# Selection from films that contain titanium on the basis of electron affinity

We require a crystal, from 8 films that contain titanium, whose electron affinity is 2.87 eV (tolerance 0.10 eV). Each candidate is calculated in turn with SIESTA at the PBE+U level. Structural relaxation was carried out separately, with PBEsol, prior to these calculations.

The table below lists the band gap of every candidate, as obtained in earlier calculations.

| candidate | crystal structure | film | band gap (eV) |
|---|---|---|---|
| Sr2ZrTiO6(100) | I4/m | 8.4 Å | 3.2 |
| Ti5S2O8(001) | – | 12 Å, S at the surface | 1.2 |
| Ti5Se2O8(001) | – | 12 Å, Se at the surface | 0.7 |
| TiGeO4(010) | Cmmm | 6.4 Å | 2.2 |
| HfTiO4(110) | C2/m | 3.6 Å | 4.2 |
| TiO2(110) | rutile | 13.0 Å | 2.4 |
| Sr2HfTiO6(100) | I4/m | 11.2 Å | 3.3 |
| ZrTiO4(100) | C2/m | 5.1 Å | 2.5 |

In films that contain titanium, earlier calculations show the electron affinity tending to be smaller when the band gap is larger. Candidates are chosen with this in mind. Starting with Sr2ZrTiO6(100), the electron affinity comes out at 2.60 eV. The value falls short of the target. We therefore moved to ZrTiO4(100), whose band gap is smaller at 2.5 eV, and obtained 2.93 eV. This crystal fits the target, and the search stops here.